The aim is to find which of 15 crystals that contain zinc has an effective hole mass of 0.657 mₑ, within 0.050 mₑ. The effective hole mass is calculated with PBEsol in SIESTA, one candidate at a time. The table below gives the minimum direct gap of each candidate, taken from earlier calculations.

```json
[
  {"candidate": "ZnPbTeSe (R3m)", "minimum direct gap (eV)": 1.081},
  {"candidate": "ZnSiSbP (I2_12_12_1)", "minimum direct gap (eV)": 0.402},
  {"candidate": "Zn4HgSeS4 (R3m)", "minimum direct gap (eV)": 1.004},
  {"candidate": "Mg4ZnS5 (C2/m)", "minimum direct gap (eV)": 2.142},
  {"candidate": "ZnCdSiO4 (Pmc2_1)", "minimum direct gap (eV)": 1.615},
  {"candidate": "Zn3CdSe4 (R3m)", "minimum direct gap (eV)": 0.906},
  {"candidate": "MgZnTe2 (R3m)", "minimum direct gap (eV)": 1.431},
  {"candidate": "MgZnCd2Se4 (P3m1)", "minimum direct gap (eV)": 0.955},
  {"candidate": "MgZn3O4 (Pmc2_1)", "minimum direct gap (eV)": 1.377},
  {"candidate": "Mg4Zn4Se3S5 (R3m)", "minimum direct gap (eV)": 1.878},
  {"candidate": "TiZnO3 (R-3)", "minimum direct gap (eV)": 3.169},
  {"candidate": "MgZn5O6 (C222)", "minimum direct gap (eV)": 1.161},
  {"candidate": "Mg2Zn5CdSe8 (R3m)", "minimum direct gap (eV)": 1.089},
  {"candidate": "ZnAl3GaCdO8 (R3m)", "minimum direct gap (eV)": 2.892},
  {"candidate": "Zn2HgS3 (P3m1)", "minimum direct gap (eV)": 0.509}
]
```

Earlier results for crystals that contain zinc show that those with a larger minimum direct gap mostly have a larger effective hole mass. This trend guides the choice of the next candidate.

The search starts with ZnSiSbP. Its calculated effective hole mass is 0.150 mₑ.

Since the last result is too low, MgZnTe2 is chosen next for its larger minimum direct gap of 1.431 eV. The calculation gives 0.271 mₑ.

The result lies below the target, so the next choice is Mg4ZnS5, with a larger minimum direct gap of 2.142 eV. This gives 0.631 mₑ.

The result falls within the tolerance, so this crystal is the one sought, found after three runs.